A target ionisation energy among films that contain arsenic

We search 13 films that contain arsenic for an ionisation energy of 5.13 eV, within 0.02 eV, running PBEsol in the unnamed plane-wave code for one candidate at a time. Earlier calculations give the following values of band gap for the candidates:

```
candidate          crystal structure   film  band gap (eV)
GaInAsP(010)                      Cm  6.1 Å          0.363
AlIn4As2P3(11-20)                R3m  4.2 Å          1.732
In3AsP2(11-20)                  P3m1  8.4 Å          1.122
Al2InAsN2(11-20)                P3m1  3.5 Å          1.780
Al2InAs2P(100)                 I-4m2  8.1 Å          0.935
In5Sb2AsP2(010)                   Cm  4.4 Å          1.442
Al2GaInSbAs3(010)                 Cm  6.2 Å          0.192
In3AsPN(11-20)                  P3m1  4.0 Å          1.561
ZnAl4As4Se(11-20)                R3m  8.0 Å          1.178
Si3As3N(0001)                 P6_3/m  5.7 Å          0.996
KNa2AsO4(100)                  I-42m  8.6 Å          3.211
In2AsN(11-20)                   P3m1  3.9 Å          1.393
Ga2BSbAs2(11-20)                P3m1  7.8 Å          0.624
```

We choose candidates with one rule in mind: in earlier results for films that contain arsenic, those with a larger band gap mostly had a higher ionisation energy.

We start with Ga2BSbAs2(11-20). Its ionisation energy comes out as 4.89 eV. The result is below the target, which points to a crystal with a larger band gap. For In3AsP2(11-20), with a band gap of 1.122 eV, the value obtained is 5.12 eV. This is the crystal we were looking for, so the search ends here.